Finding the biaxial strain in the (0001) plane that gives Cd4Te3Se (P3m1) the desired strain normal to the plane

At which biaxial strain in the (0001) plane does the strain normal to the plane of Cd4Te3Se (P3m1) come to −0.78 %, within 0.20 %? The question was answered with PBEsol calculations carried out in VASP. Runs are available at -2, -1, +1 and +2 % and at no other settings, which means the setting in question can only be one of these.

The initial run is made at −1 % and gives 0.84 %. It is known that a crystal that is stretched in a plane usually gets thinner across it. With the current value too high, this pointed the search toward +2 %, and the run there gave −1.63 %. From a straight line through the last two runs, the target should be reached at about +1.0 %. The next run is therefore made at +1 %, the nearest setting available, and gives −0.82 %. That is close enough to −0.78 % to fall within the tolerance, and no further runs were needed.